Using FLEUR with LDA (VWN), candidates from 10 crystals of two elements are calculated one by one until the effective electron mass matches 0.465 mₑ within 0.020 mₑ. Structures were not relaxed with the method used here but earlier, with PBE+D3(BJ). Known from earlier calculations, the band gap of each candidate is given in the following table.

<table>
<tr><th>candidate</th><th>band gap (eV)</th></tr>
<tr><td>WS2 (P6_3/mmc)</td><td>0.8</td></tr>
<tr><td>VBr2 (CdI2 type)</td><td>0.7</td></tr>
<tr><td>MoSe2 (R3m)</td><td>0.7</td></tr>
<tr><td>MoS2 (R3m)</td><td>0.7</td></tr>
<tr><td>AuI (P4_2/ncm)</td><td>1.2</td></tr>
<tr><td>PI3 (R-3)</td><td>1.9</td></tr>
<tr><td>BaO (P4/nmm)</td><td>3.3</td></tr>
<tr><td>WS2 (R3m)</td><td>0.8</td></tr>
<tr><td>PbO (P4/nmm)</td><td>1.2</td></tr>
<tr><td>VCl2 (CdI2 type)</td><td>0.7</td></tr>
</table>

In earlier results for crystals of two elements, crystals with a larger band gap mostly show a smaller effective electron mass. That is the rule used here to select candidates.

As a first candidate, MoS2 gives 0.596 mₑ. Too high. A larger band gap is needed, so AuI (1.2 eV) is next, giving 0.477 mₑ. Since the result lies within the tolerance, the search is over and this crystal is the one sought.